Target: a net spin moment per atom of 1.256 μB for CoRh (WC type), within 0.003 μB. Calculations with PBE in Quantum ESPRESSO 7.5 search over biaxial strain in the (10-10) plane. Structures were relaxed beforehand with PBEsol. Available settings for runs: -2.4, -1.2, 0, +1.2 and +2.4 %, and none in between.

Run one: 0 %, with 1.229 μB. That is too low, and one run does not show which way to go. A second run at +1.2 % gives 1.247 μB.

The step helped but fell short. A run further on, at +2.4 %, yields 1.261 μB. No available setting hits 1.256 μB. The results for the neighbours +1.2 % and +2.4 % bracket it without either falling within tolerance. The best is +2.4 % at 1.261 μB. Linear interpolation estimates about +2.0 %.